The aim is to find, among 14 crystals that contain aluminium, one with a minimum direct gap of 2.37 eV, within 0.10 eV. Candidates are calculated one after the other with LDA in VASP. Each candidate has a mean nearest-neighbour distance from earlier calculations. These are listed below.

| candidate | structure | mean nearest-neighbour distance (Å) |
|---|---|---|
| Al3B5N8 | Pmm2 | 1.5032 |
| AlP | zinc blende | 2.3569 |
| AlCdS2Cl | P2/m | 2.4172 |
| SrAlSiH | P3m1 | 2.1041 |
| InAlSb2 | P-4m2 | 2.6965 |
| AlS | P6_3/mmc | 2.2973 |
| ScZnAlO4 | R3m | 1.9081 |
| KTi2AlO6 | Amm2 | 1.8483 |
| Y3AlN4 | R-3m | 2.3036 |
| TaAlO4 | I-4m2 | 1.9192 |
| AlInS3 | P6_3/mmc | 2.3995 |
| YAlO3 | R32 | 1.9908 |
| AlIn3As4 | P-43m | 2.5168 |
| Al3InSb4 | P-4m2 | 2.6740 |

Earlier results for crystals that contain aluminium show that those with a larger mean nearest-neighbour distance mostly have a smaller minimum direct gap. This guides the choice of candidates.

The first candidate is Y3AlN4. Its minimum direct gap comes out as 0.99 eV. The result falls short of the target. Next comes TaAlO4, whose mean nearest-neighbour distance is smaller at 1.9192 Å. Result: 2.43 eV. The search ends with this crystal.